### Screening films that contain silicon for a given ionisation energy

Problem: which of 8 films that contain silicon has an ionisation energy of 5.0 eV within 0.1 eV? The ionisation energy is calculated one candidate at a time with PBEsol in VASP 6.6.1.

Known band gap of the candidates (earlier calculations):

| candidate | crystal structure | film | band gap (eV) |
|---|---|---|---|
| SiGe3(11-20) | P3m1 | 9.9 Å, H-capped | 1.074 |
| Cu2SiSeS2(010) | Imm2 | 22.0 Å | 0.329 |
| SiPbC2(11-20) | R3m | 10.2 Å | 0.431 |
| NaAlSi(100) | P4/nmm | 4.1 Å | 0.388 |
| Si2N2O(110) | – | 9 Å, N at the surface | 3.615 |
| Si5Ge(11-20) | P3m1 | 3.9 Å, H-capped | 2.038 |
| Si9C(11-20) | R3m | 3.7 Å | 0.627 |
| Zr3Si3S4O8(001) | – | 8 Å, S at the surface | 1.207 |

Earlier results for films that contain silicon show that those with a larger band gap mostly have a higher ionisation energy. This guides the choice of the next candidate.

1. NaAlSi(100) is calculated first. Its ionisation energy is 3.2 eV.
2. Since the value lies below the target, Si5Ge(11-20) is chosen for its larger band gap of 2.038 eV. It yields 5.0 eV.

This crystal is the one sought, and the search ends after two runs.